### Finding the strain along a shortest lattice vector under uniaxial stress at which ZrHfTeO3 (single layer) reaches a set film height

Problem: at which strain along a shortest lattice vector under uniaxial stress does the film height of ZrHfTeO3 (single layer) reach 5.769 Å, within 0.005 Å? Calculations with PBE in CP2K answer this. Results can be obtained for -1, 0, +1 and +2 %, and for no other settings.

The first run, at 0 %, gives 5.739 Å.

Since the value is too low and a single run gives no direction, a second run follows at −1 %, with 5.769 Å.

That result is close enough to the target of 5.769 Å, and the search stops after two runs.